## On the strain along [100] under uniaxial stress required for a given volume per atom of BaSrTi2O6 (P4mm)

The question considered here is which strain along [100] under uniaxial stress gives BaSrTi2O6 (P4mm) a volume per atom of 12.299 Å³, to within 0.008 Å³. It is answered with PET-OMAD-S calculations carried out in UPET 0.3.1. The set of settings at which calculations were possible is limited to -1.2, 0, +1.2 and +2.4 %.

The search begins at 0 %, where the value obtained is 12.240 Å³. The value obtained so far is too low. Since stretching a crystal usually gives it more volume, the next run uses +2.4 %, which gives 12.356 Å³. The last two results, joined by a straight line, indicate a setting of about +1.2 %. The next run uses the closest available value, +1.2 %, and gives 12.294 Å³. The result is therefore within the tolerance, and the search concludes.